## Locating a chosen formation energy among crystals of space group Pm that contain phosphorus

Among 12 crystals of space group Pm that contain phosphorus, we look for one whose formation energy comes to −0.36 eV/atom, allowing 0.01 eV/atom. The formation energy is obtained with LDA in CP2K 2026.2, candidate by candidate.

Earlier calculations give the volume per atom of each candidate, as listed in the following table.

\begin{tabular}{lr}
\hline
candidate & volume per atom (Å³) \\
\hline
AlInSbP & 26.4 \\
Al2Ga2PN3 & 12.7 \\
Al8As3P5 & 20.8 \\
Sb2P2Te3Se3 & 26.7 \\
AlGa2InAs2P2 & 22.2 \\
AlGa5P6 & 19.8 \\
Ga6As4PN & 19.6 \\
Al6Sb3As2P & 24.8 \\
Al4AsP3 & 21.2 \\
Al2Ga2SbP3 & 21.7 \\
Fe2Sb2PS & 15.9 \\
Al6As4PN & 19.4 \\
\hline
\end{tabular}

In the search that follows, one guide is the trend seen earlier for crystals of space group Pm that contain phosphorus: where the volume per atom is larger, the formation energy is mostly higher as well. We begin with Al2Ga2PN3, which gives −0.86 eV/atom. Below the target as it is, this result calls for a crystal with a larger volume per atom. The choice falls on Al2Ga2SbP3, with 21.7 Å³, which gives −0.41 eV/atom. A straight line through the last two results puts the target at a volume per atom of about 22.7 Å³. Of the crystals left, AlGa2InAs2P2 comes nearest, at 22.2 Å³, and gives −0.35 eV/atom. With this result inside the tolerance, the search among the crystals stops here.